# InCuSe2 (P-4m2): the biaxial strain in the (001) plane that gives a wanted maximum zone-centre phonon frequency without LO shift

Question: which biaxial strain in the (001) plane gives InCuSe2 (P-4m2) a maximum zone-centre phonon frequency without LO shift of 189.15 cm⁻¹, to within 0.80 cm⁻¹? Runs with UPET 0.3.1 at the PET-OMat-S level settle it. We can run at -2, -1, 0, +1 and +2 % and at no other setting.

Starting at 0 %, we obtain 197.71 cm⁻¹. The value is too high. With only one point, the direction is unclear, so we try -2 %, which gives 205.27 cm⁻¹. A straight line through the last two runs reaches the target near +2.3 %. The nearest available setting, +2 %, gives 189.63 cm⁻¹. That is within tolerance, so no further run is needed. The search took three runs.